The question was which of 15 crystals of space group R3m that contain arsenic had an estimated Vickers hardness of 2.6 GPa, within 0.1 GPa. It was answered by PET-OMat-S calculations in UPET, one candidate after another. Before the search, the bulk modulus of each candidate was already known from earlier calculations:

```
candidate    bulk modulus (GPa)
In3B2As5                     61
Al4As2PN                     82
Al3InSb3As                   49
Ga8SbAs2P5                   64
Al4InAs2P3                   71
AlGa4Sb3As2                  49
Ga5As4N                      66
Al8SbAs2P5                   72
GaIn3SbAs3                   47
Ga2In3As3P2                  55
In5Sb4As                     40
Al3Ga4As7                    63
Ga2AsP                       66
Al5Sb2As2P                   60
Al2Ga2SbAs3                  57
```

For crystals of space group R3m that contain arsenic, earlier results indicated that the estimated Vickers hardness is mostly higher where the bulk modulus is higher. This was used to pick candidates.

The first calculation, for Al8SbAs2P5, gave an estimated Vickers hardness of 6.1 GPa. To bring the value down, a lower bulk modulus was needed. In5Sb4As, with a bulk modulus of 40 GPa, came next and gave 2.6 GPa. The search ended here, since this crystal was the one being looked for.